To find the strain along [010] under uniaxial stress at which the transverse strain of NiPd2RuSi4 (Pm) comes to -0.235 % (within 0.030 %), I ran PBEsol calculations in VASP 6.6.1. As for the grid, it covers -1, -0.5, +0.5 and +1 % and nothing in between, since no other settings could be run.

Starting at -0.5 %, the result is 0.157 %. Here the physics helps: a crystal that is stretched in one direction usually shrinks across it. With the current value too high, the search moves to +0.5 %, giving -0.162 %. Continuing in the same direction to +1 % gives -0.323 %. No setting hits the target. The target of -0.235 % lies between the results for +0.5 % and +1 %, two neighbouring settings, but neither is within tolerance. The closest is +0.5 % at -0.162 %, and a straight line between the two results reaches the target at about +0.73 %.